Question: which pressure brings the mean nearest-neighbour distance of SrTi2PbO6 (P4/mmm) to 2.1024 Å, within 0.0030 Å? We use PBE calculations in VASP 6.6.1 to find out. Only the settings 0, 5, 10 and 20 GPa can be used for the runs.

Run 1 is at 5 GPa. We get 2.1202 Å.

The current value is too high. Because pressure usually brings the atoms closer together, the next setting is 20 GPa. This run gives 2.0730 Å.

A linear estimate from the last two runs gives about 10.7 GPa. The nearest setting available is 10 GPa. There we get 2.1029 Å.

That meets the target of 2.1024 Å. No more runs are needed.